**Finding a crystal of chosen effective hole mass among crystals of space group Cmcm that contain oxygen**

This brief searches 9 crystals of space group Cmcm that contain oxygen for an effective hole mass of 0.524 mₑ within 0.100 mₑ. Candidates are calculated one by one with PBE in the unnamed plane-wave code. The band gap of each candidate, from earlier calculations, is listed below.

| candidate | band gap (eV) |
|---|---|
| Na2SO4 | 4.939 |
| ScBiSeO2 | 0.952 |
| AsPO4 | 1.422 |
| Ag2SiO3 | 1.027 |
| La2PbO4 | 2.739 |
| Te6Br2O11 | 2.546 |
| CdSeO4 | 1.785 |
| WPb3BrClO5 | 2.527 |
| Na2WO4 | 4.479 |

In crystals of space group Cmcm that contain oxygen, as earlier results show, a larger effective hole mass mostly accompanies a larger band gap. The search uses this as a guide.

First comes Te6Br2O11. Its effective hole mass is 1.219 mₑ. Above target. Next is CdSeO4, whose band gap is smaller, at 1.785 eV. It returns 1.675 mₑ. CdSeO4 runs against the expected trend and moves away from the target. Other factors besides the band gap play a part. The search continues. As the value is above the target, ScBiSeO2 is chosen next for its smaller band gap of 0.952 eV. It yields 0.485 mₑ. That matches the target of 0.524 mₑ within the tolerance, so this is the crystal looked for, found after three runs.